The aim is to find, among 10 crystals that contain aluminium, one with a density of 10.720 g/cm³ (tolerance 0.300 g/cm³). Each candidate is calculated in turn with optB86b-vdW in VASP. For guidance, the known mean atomic mass of every candidate is listed below.

```
candidate      structure  mean atomic mass (u)
Al7Pb             P4/mmm                    50
AlIr           CsCl type                   110
AlInSbP             P3m1                    74
Sc3AlN4            P-43m                    27
GaAlN2              R-3m                    31
Al2Ga2Sb2PN           P2                    60
TiTaNbAl5         P4/mmm                    57
AlCu           CsCl type                    45
AlFe2W            I4/mmm                    81
Al3In3SbAs3P2       P31m                    69
```

Earlier results for crystals that contain aluminium show that those with a higher mean atomic mass mostly have a higher density. That guides the choice here.

The first run, for AlIr, gives 13.407 g/cm³. Too high. Moving to a lower mean atomic mass, I ran AlFe2W (mean atomic mass 81 u) and got 10.820 g/cm³. That is close enough to 10.720 g/cm³ to be within the tolerance, so this crystal is the one sought.